Out of 8 zinc-doped crystals, we want one whose maximum gap near the Fermi level comes to 1.0 eV, with a tolerance of 0.1 eV. The maximum gap near the Fermi level is computed with r2SCAN+rVV10 in the unnamed code, one candidate after another.

The table below lists the distance to the site's neighbours of each candidate, taken from earlier calculations.

| candidate | crystal structure | defect | mean distance to neighbours (Å) |
|---|---|---|---|
| HfSiO4 | I4_1/amd | Zn-doped, cell of 48 atoms | 1.82 |
| GeBi2Te4 | R-3m | Zn-doped, cell of 28 atoms | 3.30 |
| CuBSe2 | I-42d | Zn-doped, cell of 40 atoms | 2.43 |
| Ga3InN4 | P6_3mc | Zn-doped, cell of 32 atoms | 2.01 |
| MoS2 | P6_3/mmc | Zn-doped, cell of 54 atoms | 2.49 |
| GaAs | zinc blende | Zn-doped, cell of 32 atoms | 2.42 |
| NbInO4 | P2/c | Zn-doped, cell of 24 atoms | 2.11 |
| SrTiO3 | I4/mcm | Zn-doped, cell of 40 atoms | 2.00 |

Within zinc-doped crystals, earlier results link the two properties. Crystals with a larger distance to the site's neighbours mostly have a smaller maximum gap near the Fermi level, and we pick the next candidate with this in mind.

Our first candidate, Zn-doped HfSiO4, gives a maximum gap near the Fermi level of 5.6 eV. The value is above the target, so we go to a larger distance to the site's neighbours. Zn-doped GeBi2Te4, with 3.30 Å, gives 1.0 eV. With this result, the crystal we were after has been found.